We look for the pressure that brings the density of ZrNCl (R-3m) to 4.94 g/cm³ within 0.02 g/cm³, using PBE+D3(BJ) in VASP. Runs are possible at 0, 1.5, 3, 4.5 and 6 GPa, and at no other setting.

We start at 0 GPa and obtain 4.53 g/cm³. We know that pressure raises the density. With the current value too low, this points to 3 GPa, which yields 4.78 g/cm³. The linear estimate from the last two runs points to about 4.9 GPa. We run at 4.5 GPa, the closest available setting, and obtain 4.86 g/cm³. A linear estimate puts the target at about 6.0 GPa. The closest available setting is 6 GPa, which yields 4.94 g/cm³. This matches the target 4.94 g/cm³ within the tolerance, so no further run is needed. The search uses four runs.